Here it is shown how the pressure can be found at which the minimum direct gap of Si3N4 (P6_3/m) equals 4.624 eV to within 0.010 eV. Each run is a calculation with PBE+D3(BJ) in ABINIT. A different method, PBEsol, had been used to relax the crystal structures before these calculations were made. The choice of settings is limited, since a run can be set up only at 0, 4, 8 and 16 GPa.

At 8 GPa, the first run gives 4.651 eV. Since the value is too high and the right direction is not yet known, a second run is made at 16 GPa. This gives 4.744 eV. From the last two runs, a straight line gives about 5.7 GPa for the target. The closest available setting, 4 GPa, is chosen, and 4.599 eV is found. For the target of 4.624 eV, the two neighbouring settings 4 GPa and 8 GPa bracket the value, but each misses it by more than the tolerance. The closest result is therefore taken: 4.599 eV, obtained with 4 GPa. A linear estimate places the target at about 5.9 GPa.